## Finding a target mean nearest-neighbour distance among crystals that contain gallium

MACE-MPA-0 calculations in MACE are used to find, among 13 crystals that contain gallium, one with a mean nearest-neighbour distance of 2.4002 Å. A result within 0.0200 Å counts as a match. Candidates are calculated one by one.

For all candidates, the mean atomic mass is known in advance. It is listed here.

| candidate | structure | mean atomic mass (u) |
|---|---|---|
| GaIn4As2P3 | Cm | 77.2 |
| LiGaTe2 | R3m | 83.0 |
| GaTlSeO | Pmm2 | 92.3 |
| Al2Ga3Sb3As2 | Cm | 77.8 |
| GaCo4Ni3 | P4/mmm | 60.2 |
| Al6GaBAs8 | P3m1 | 52.6 |
| Mn2Ga | I4/mmm | 59.9 |
| Ta3Nb3Ga2 | Pmm2 | 120.1 |
| AlGaCu2O4 | P-31m | 36.0 |
| AlGaIn3As2P3 | Pm | 68.4 |
| AlGa2Sb3 | Imm2 | 88.6 |
| AlGa5As2P4 | Cm | 54.1 |
| Ga2InAs3 | P3m1 | 79.8 |

Among crystals that contain gallium, those with a higher mean atomic mass mostly have a larger mean nearest-neighbour distance. The search uses this as a guide.

The search starts with Al2Ga3Sb3As2. The result is 2.5504 Å.

The result is above the target. The next candidate should have a lower mean atomic mass. GaCo4Ni3, at 60.2 u, gives 2.4862 Å.

A linear estimate from the last two results gives a mean atomic mass of about 36.6 u. The closest remaining candidate is AlGaCu2O4, at 36.0 u. The result is 1.8986 Å.

The last two points, joined by a straight line, reach the target near a mean atomic mass of 56.7 u. AlGa5As2P4 is the nearest candidate left (54.1 u). It gives 2.3911 Å.

This crystal is the match. The search took four runs.